At which strain along [1-100] under uniaxial stress does the maximum zone-centre phonon frequency without LO shift of Si3Ge5 (P3m1) reach 476.3 cm⁻¹, within 0.6 cm⁻¹? PET-MAD-S 1.6 calculations in UPET answer this. Calculations are available only at the following settings: 0, +1.2, +2.4 and +3.6 %.

The first run, at 0 %, gives 480.0 cm⁻¹. Because the first setting lay at the limit of the range and the value came out too high, only one side is left to search. The run at +2.4 % gives 474.5 cm⁻¹.

A straight line through the two latest runs gives about +1.6 %. Rounded to the nearest setting, +1.2 %, the run yields 477.3 cm⁻¹. No available setting meets the target of 476.3 cm⁻¹. The results for the neighbouring settings +1.2 % and +2.4 % bracket it, but neither lies within the tolerance. The closest is +1.2 %, with 477.3 cm⁻¹. A straight line between the two results reaches the target at about +1.6 %.